We look for the pressure that brings the mean nearest-neighbour distance of RbK2BiCl6 (Fm-3m) to 3.013 Å (tolerance 0.006 Å), calculating with optB88-vdW in SIESTA 5.4.2. Runs are only possible at the settings 0, 1.5, 3 and 4.5 GPa.

Starting at 1.5 GPa, the result is 2.965 Å. The value so far is too low. Since pressure usually brings the atoms closer together, the next setting is 0 GPa, which gives 3.014 Å. This is within the tolerance, so the search ends.